## Adjustment of biaxial strain in the (0001) plane to set the minimum direct gap of MoS2 (P6_3/mmc)

At which biaxial strain in the (0001) plane does the minimum direct gap of MoS2 (P6_3/mmc) come to 1.382 eV, within 0.020 eV? Runs with PBE+D3(BJ) in GPAW were made to find out. Runs were possible only at the following settings: -1.5, 0, +1.5 and +3 %.

The search began at 0 %, which gave 1.686 eV. The result exceeded the target, but a single run gave no direction. A second run at -1.5 % gave 1.858 eV. The last two runs, joined by a straight line, met the target near +2.7 %. The next run used +3 %, as near as was available, and gave 1.384 eV. That met the target of 1.382 eV within the tolerance, so the search stopped.